# Determination of the biaxial strain in the (0001) plane at which Zn2CdS3 (P3m1) attains a prescribed density

For Zn2CdS3 (P3m1), the biaxial strain in the (0001) plane is sought at which the density equals 4.40 g/cm³ within a tolerance of 0.01 g/cm³. The calculations are done with Stillinger-Weber in LAMMPS. The settings for which runs can be made are limited to -1.6, -0.8, 0, +0.8 and +1.6 %. Values between or beyond these cannot be calculated.

At -1.6 %, the first calculation yields 4.48 g/cm³. The current value is too high. It is known that stretching a crystal usually lowers its density, so the search continues with -0.8 %, which yields 4.44 g/cm³. Taking the last two runs and assuming a straight line, the target is expected near 0.00 %. The nearest possible setting is 0 %, and it gives 4.40 g/cm³. This lies within the tolerance of the target value, and no further runs are needed.